To find the pressure at which MgF2 (rutile) has a mean nearest-neighbour distance of 1.9384 Å, within 0.0030 Å, a series of r2SCAN calculations was run in VASP. Only the settings 0, 2.5, 5, 7.5 and 10 GPa were available for the runs.

We start at 7.5 GPa, where the calculation yields 1.9250 Å. At this point the result is too low. It is known that pressure usually brings the atoms closer together. This points the search toward 5 GPa, where the value is 1.9390 Å. The result lies within the tolerance, and the search is complete after two runs. Between the runs, the value would equal 1.9384 Å exactly at roughly 5.11 GPa, by interpolation.